### Screening crystals of space group P1 by band gap

Using PBEsol in Quantum ESPRESSO 7.5, I calculated the band gap for one candidate at a time, to find which of 12 crystals of space group P1 reaches 4.663 eV within 0.200 eV. The following table gives the formation energy of the candidates, taken from earlier calculations.

```
candidate       formation energy (eV/atom)
Zn6AlGa2BN8                         −0.268
Si6Ge3Sn2C                           0.186
K2Li8NbVO10                         −2.217
Ti3GeN4O2                           −1.571
Al6Ga4In2As3P9                      −0.413
ZrHfSiO6                            −3.113
MgZn3Cd2O6                          −1.490
GaIn5As2P4                          −0.220
CsAlSiO4                            −2.804
Zn2Cd3Hg5Te10                       −0.240
Al5Ga3C2O8                          −1.952
GeSnBi2Te5                          −0.158
```

To choose the next candidate, I relied on earlier results for crystals of space group P1: those with a higher formation energy mostly show a smaller band gap.

1. I began with Ti3GeN4O2, whose band gap came out as 2.241 eV.
2. To bring the value up, the next crystal needed a lower formation energy. I took ZrHfSiO6, with −3.113 eV/atom, and the result was 4.739 eV.

This is the crystal I was looking for, so the search ends here.